Using the unnamed code and PBEsol, we search for the isotropic strain at which La2O3 (P-3m1) reaches a band gap of 3.61 eV within 0.01 eV. Calculations are available only at the following settings: -5.33, -4.99, -4.04, -3.31 and 0 %.

A first calculation at 0 % returns 3.77 eV. Our first choice was an extreme setting, and it produced a value that is too high. Only one side of the range is left to search. Running -4.04 % gives 3.68 eV. Continuing in the same direction to -4.99 % gives 3.60 eV. This is within the tolerance, so the search ends. By interpolation, the setting for exactly 3.61 eV is about -4.871 %.